The lattice parameter a of WO3 (P4/ncc) is to be brought to 5.1470 Å, within 0.0050 Å, by choosing the share of W replaced by Mo. Calculations use PBEsol in the unnamed code. Only the settings 0, 25, 50, 75 and 100 % are available for calculation.

The first run, at 25 %, gives 5.2241 Å. This value is too high. One run does not show which way to move, so a second run is made at 0 %. It gives 5.2492 Å.

The direction was wrong. The run at 50 % on the other side gives 5.1982 Å. A larger step in the same direction is needed. The run at 100 % gives 5.1488 Å. The deviation from 5.1470 Å is within the tolerance. In total, the search took four runs.